Here the goal is a density of states near the Fermi level of 1.132 states/eV per atom for TiAl2Cu (Imm2), to within 0.020 states/eV per atom, by adjusting the thickness of a film with (100) faces. I did the calculations with PBE in CP2K 2026.2. The only settings I can do runs at are 4.1, 5.5, 6.8 and 8.2 Å.

At 4.1 Å the first calculation gives 1.189 states/eV per atom. With the first run placed at one end of the range of settings and its result too high, all remaining candidates lie on a single side. Among them, 6.8 Å comes next, and it gives 0.967 states/eV per atom.

The target lies between the results at 4.1 Å and 6.8 Å, so I tried 5.5 Å, which is in between. It gives 1.129 states/eV per atom. Since this is within the tolerance, I ended the search here.